Search for the biaxial strain in the (001) plane that gives GaP (zinc blende) a target density

The question is at which biaxial strain in the (001) plane the density of GaP (zinc blende) reaches 4.15 g/cm³, within 0.01 g/cm³. Calculations with r2SCAN in VASP answer it. Calculations can be performed at -1, -0.5, 0, +0.5 and +1 % and at no other setting.

The search starts at +0.5 %. The result is 4.10 g/cm³. Status: the value is too low. Known relation: stretching a crystal usually lowers its density. Next setting: 0 %. Result: 4.13 g/cm³.

A linear estimate from the last two runs gives about -0.33 %. The closest setting available is -0.5 %. The run there gives 4.15 g/cm³. The target of 4.15 g/cm³ is met within the tolerance. The search stops here.